The task is to locate the share of As replaced by P at which GaAlAs2 (P-4m2) reaches a bulk modulus of 76.96 GPa, with a tolerance of 0.90 GPa. Calculations were done with SevenNet-l3i5 in SevenNet. Runs are available only at 0, 25, 50, 75 and 100 %.

First, at 100 %: 80.51 GPa.
Too high at the extreme setting means every candidate left lies on one side of it. The next run uses 50 % and returns 72.69 GPa.
A straight line through the last two runs reaches the target at about 77 %. The nearest available setting is 75 %, which gives 76.59 GPa.
Since this is within tolerance, the search ends after three runs.